One by one, 10 crystals that contain aluminium can be calculated with RPBE in Quantum ESPRESSO. The question is which of them has a minimum direct gap of 1.936 eV, within 0.100 eV. Before these calculations, the crystal structures were relaxed with PBE. The following table lists the known mean atomic mass of each candidate.

```
candidate        mean atomic mass (u)
AlGa2Sb3 (P3m1)                 88.62
Al7InN8 (P3m1)                  25.98
AlGa2InO6 (Cm)                  37.72
Al7BN8 (P3m1)                   19.48
La2LuAlO6 (Cm)                  57.58
AlGa2N3 (P3m1)                  34.74
ScAl5N6 (R32)                   21.99
AlGa2P3 (P3m1)                  43.23
AlGa2As3 (P3m1)                 65.20
Al2SbAs (R3m)                   62.66
```

Earlier results for crystals that contain aluminium show that those with a higher mean atomic mass mostly have a smaller minimum direct gap. This guides the choice of the next candidate.

We begin with AlGa2N3. Its minimum direct gap comes out as 2.271 eV. The result lies above the target. We move to a crystal with a higher mean atomic mass, AlGa2P3 (43.23 u), and get 1.883 eV. The value lies within the tolerance, which makes this crystal the answer to the search.